Using the unnamed code with PBEsol, we determined which pressure brings the density of NiS2 (Pa-3) to 4.80 g/cm³, allowing a deviation of 0.02 g/cm³. Runs are available at -2, -1, 0, 0.3, 0.7, 3 and 10 GPa and at no other settings.

At 0 GPa, the calculated value is 4.85 g/cm³.
The current value is too high. As pressure raises the density, the appropriate next setting is -1 GPa, and this yields 4.81 g/cm³.
With the target of 4.80 g/cm³ now matched within the tolerance, the search ends after two runs.